Zr3HfO8 (P4/mmm): mean nearest-neighbour distance against pressure

The workflow varies the pressure for Zr3HfO8 (P4/mmm). It stops when the calculated mean nearest-neighbour distance is within 0.001 Å of 2.158 Å. All runs use LDA in Quantum ESPRESSO 7.5. The available settings are limited to 0, 1.5, 3, 4.5 and 6 GPa.

At 0 GPa, the first run gives 2.172 Å. The current value is too high. It is known that pressure usually brings the atoms closer together. The search therefore moves to 1.5 GPa, which gives 2.168 Å. The last step fell short. The search continues past it, at 3 GPa. The calculation gives 2.165 Å. Fitting a straight line to the last two runs gives an estimate of 6.5 GPa. The run is made at 6 GPa, the nearest available setting. The result is 2.157 Å. This meets the tolerance. The workflow ends the search.